Calculations with PET-OMAD-S+D3(BJ) in UPET are used to find the biaxial strain in the (001) plane at which the density of TaNbN2 (Imm2) comes to 12.297 g/cm³, allowing a deviation of 0.040 g/cm³. Only the settings -3, -2, -1 and 0 % are accessible to calculation.

The first run, at 0 %, gives 12.021 g/cm³. At this stage the result is too low. It is known that stretching a crystal usually lowers its density, and the search therefore moves to -2 %, where the value is 12.390 g/cm³. The target is bracketed by the runs at -2 % and 0 %. A run at the intermediate setting -1 % yields 12.203 g/cm³. Between the adjacent settings -2 % and -1 % the result passes the target of 12.297 g/cm³, yet neither falls within the tolerance. Interpolating linearly gives about -1.5 % as the point where the target would be reached. Of the two, -2 % comes closest, at 12.390 g/cm³.